### Biaxial strain in the (001) plane needed for a given band gap in Sc5In2N7 (C2/m)

Calculations with r2SCAN, run in VASP 6.6.1, were used to find the biaxial strain in the (001) plane that brings the band gap of Sc5In2N7 (C2/m) to 1.26 eV, allowing a deviation of 0.01 eV. For this question the available runs cover -2.25, -1.5, -0.75 and 0 % only.

Starting at 0 %, the calculation gives 1.29 eV. Too high at the extreme setting, so the next run moves inward. At -0.75 % the result is 1.26 eV. The result lies within the allowed deviation from the target, so the search ends after two runs.